The mean nearest-neighbour distance of ScAgSn (P-62m) as a function of share of Ag replaced by Cd

The question is this. At which share of Ag replaced by Cd does the mean nearest-neighbour distance of ScAgSn (P-62m) reach 2.8386 Å, within 0.0020 Å? We answer it with calculations using PBEsol in VASP. The available settings are limited to 0, 33.3, 66.7 and 100 %. Other settings cannot be computed.

The first run, at 33.3 %, gives 2.8186 Å. Too low. Since one run gives no direction, the next run is at 66.7 %, and it yields 2.8391 Å. We are now within the tolerance, and the search is complete. The runs can also be interpolated. This gives about 65.9 % as the setting for exactly 2.8386 Å.